Among 9 crystals of space group Pbcn, I look for one with a band gap of 3.207 eV, allowing 0.100 eV either way. Each candidate is calculated separately with PBE in VASP. All structures come from an earlier relaxation with PBEsol.

As a guide, here is the known mean atomic mass of each candidate.

| candidate | mean atomic mass (u) |
|---|---|
| PbO2 | 79.7 |
| W2C | 126.6 |
| ZnS2O5 | 26.2 |
| TaAlO4 | 45.3 |
| LaSbO4 | 54.1 |
| Ta2C | 124.6 |
| Mo2C | 68.0 |
| ZnSe2O5 | 37.9 |
| GeO2 | 34.9 |

Within crystals of space group Pbcn, the earlier data show that a higher mean atomic mass usually means a smaller band gap. This guides which crystal I look at next. I begin the search with W2C and obtain a band gap of 0.000 eV. The value falls short of the target, so I move to LaSbO4, whose mean atomic mass of 54.1 u is lower. The calculation gives 3.169 eV. With this crystal I have found the one with 3.207 eV, after two runs in all.